The search covers 9 films with (001) faces, with the goal of an electron affinity of 5.50 eV to within 0.10 eV. Candidates are calculated one by one with LDA as implemented in Quantum ESPRESSO 7.5. The atomic positions and cell shapes were optimized in advance with another method, PBEsol.

From earlier calculations, the band gap is known for every candidate. The values are shown below.

| candidate | crystal structure | film | band gap (eV) |
|---|---|---|---|
| MgSiO3(001) | C2/c | 4.9 Å | 3.35 |
| SnTe(001) | rock salt | 15.7 Å | 0.19 |
| Al2Si2O7(001) | – | 9 Å, Al at the surface | 4.73 |
| NbNO(001) | P2_1/c | 5.1 Å | 1.63 |
| RbTcO4(001) | I4_1/a | 13.1 Å | 3.54 |
| Zr3Hf3S4O8(001) | – | 8 Å, S at the surface | 1.96 |
| SnO2(001) | – | 8 Å, Sn at the surface | 0.51 |
| Rb2CaH4(001) | I4/mmm | 21.9 Å | 2.83 |
| Zn3Hg2F10(001) | – | 8 Å, Hg at the surface | 2.12 |

Earlier results for films with (001) faces show that those with a larger band gap mostly have a smaller electron affinity. This guides the choice of candidates.

The first candidate is Zr3Hf3S4O8(001), whose electron affinity comes out as 5.12 eV. The value falls short of the target. The next choice is NbNO(001), which has a smaller band gap of 1.63 eV, and the calculation gives 5.51 eV. This is close enough to the target of 5.50 eV, and the search among the crystals ends here.